# Finding a crystal with a given formation energy among crystals of four elements

Among 12 crystals of four elements, we look for a formation energy of -0.3949 eV/atom with a tolerance of 0.0200 eV/atom. The formation energy of each candidate is calculated with PBEsol in VASP, one at a time. For every candidate, the mean atomic mass is already known. It is listed in the table below.

| candidate | mean atomic mass (u) |
|---|---|
| Fe3Ag4Pd3Pt2 (P2/m) | 109.04 |
| La4C4SO3 (Cm) | 56.98 |
| Cd5Te2SeS2 (R3m) | 96.03 |
| Zn3Hg2Se4S (R3m) | 94.53 |
| TiCo4Ni3Si4 (Pm) | 47.67 |
| MgZnHg2S4 (P3m1) | 77.39 |
| CaMg2AsP (P3m1) | 38.92 |
| BaCa2BiN (P4/mmm) | 88.09 |
| InTlAg2I4 (I422) | 130.32 |
| ZrHfMo4N6 (P-3m1) | 61.46 |
| NaAgHgO2 (I4mm) | 72.69 |
| PtRuSiGe (P4mm) | 99.22 |

Earlier results for crystals of four elements show that those with a higher mean atomic mass mostly have a higher formation energy. This rule guides the choice of the next candidate.

Starting with Fe3Ag4Pd3Pt2, we obtain 0.0814 eV/atom.

The value exceeds the target, so a crystal with a lower mean atomic mass comes next. For MgZnHg2S4, with 77.39 u, the result is -0.6153 eV/atom.

Linear estimate from the last two results: mean atomic mass about 87.40 u. The nearest remaining candidate, BaCa2BiN at 88.09 u, gives -0.9214 eV/atom.

Against the expected tendency, BaCa2BiN moved the result away from the target. The mean atomic mass alone does not determine the outcome. The search goes on. To raise the result, we choose a higher mean atomic mass. The candidate Cd5Te2SeS2 (96.03 u) gives -0.4728 eV/atom.

Linear estimate: a mean atomic mass of about 97.41 u. Nearest candidate left: PtRuSiGe, with 99.22 u. Result: -0.3867 eV/atom.

No further crystals need to be checked, because this result is within the tolerance. This crystal is the one that was looked for.